### A search through crystals that contain gallium for a specific volume per atom

We have 10 crystals that contain gallium and want the one whose volume per atom is 23.93 Å³, give or take 0.60 Å³. Each candidate is calculated separately with r2SCAN in VASP 6.6.1.

The mean atomic mass of each candidate, known in advance, is listed here.

```
candidate,structure,mean atomic mass (u)
Na2AlGaF8,Amm2,24.56
AlGa2InSb3P,P1,84.69
Y2ScGaO6,R3,38.85
LaAl2GaSb4,Cm,93.70
AlGa2As2N,I-4m2,55.05
GaCuS2,P6_3/mmc,49.35
AlGa3P3N,Pmm2,42.88
GaCu3N,Pm-3m,54.87
Mg3GaAs,Pm-3m,43.51
Ga2SbP,P-4m2,73.05
```

Looking at earlier results for crystals that contain gallium, the ones with a higher mean atomic mass mostly show a larger volume per atom, so the mean atomic mass serves as a guide in the choice.

I started with AlGa2As2N, which gives 18.44 Å³. The result is below the target, so I moved to a crystal with a higher mean atomic mass, namely AlGa2InSb3P (84.69 u). That gives 28.21 Å³. The linear estimate through the last two runs is a mean atomic mass near 71.71 u. The best match left is Ga2SbP, with 73.05 u, giving 24.31 Å³. So this crystal is the one, found after three runs.